### Finding the pressure that gives TiSi (Cmmm) a desired density

The question here is at which pressure the density of TiSi (Cmmm) reaches 4.60 g/cm³, within 0.01 g/cm³. Calculations with r2SCAN in VASP are used to answer it. Calculations are available only at the following settings: 0, 2.5, 5 and 7.5 GPa.

Starting at 2.5 GPa, the result is 4.46 g/cm³. The value so far is too low. Since pressure raises the density, the next setting to try is 5 GPa, which gives 4.53 g/cm³. From a linear estimate based on the last two runs, the target should be reached near 7.5 GPa. The closest setting we can use is 7.5 GPa, and it yields 4.60 g/cm³. This is close enough to 4.60 g/cm³ to end the search, which took three runs in total.

The table below lists every run described above, in the order in which it was carried out.

| pressure (GPa) | density (g/cm³) |
|---|---|
| 2.5 | 4.46 |
| 5 | 4.53 |
| 7.5 | 4.60 |